The minimum direct gap of Zn2TeS (P3m1) depends on the strain along [1-100] under uniaxial stress. Which strain along [1-100] under uniaxial stress gives 0.26 eV, within 0.01 eV? PBE calculations in GPAW are used to find out. The calculations use structures relaxed beforehand with PBEsol. Runs are available only at -2.25, -1.5, -0.75 and 0 %.

At -2.25 %, the first run gives 0.17 eV. The first run used the setting at the end of the range, and its value was too low. Only settings on one side remain. The next run uses -0.75 % and gives 0.26 eV. This is within the tolerance. The search ends.